Finding the strain along [100] under uniaxial stress at which NaBiS2 (I4_1/amd) reaches a target density

The question here is at which strain along [100] under uniaxial stress the density of NaBiS2 (I4_1/amd) reaches 5.600 g/cm³, within 0.007 g/cm³. Calculations with LDA in GPAW are used to answer it. Only the settings -1.2, 0, +1.2 and +2.4 % were available for the runs.

Starting at +2.4 %, the calculation gives 5.460 g/cm³. It is known that stretching a crystal usually lowers its density. With the present value too low, the next run therefore uses 0 %, which yields 5.553 g/cm³. From a straight line through the last two points, about -1.2 % should reach the target. Running at the nearest setting, -1.2 %, gives 5.599 g/cm³. With 5.599 g/cm³ at -1.2 %, the target of 5.600 g/cm³ is met, after three runs in total.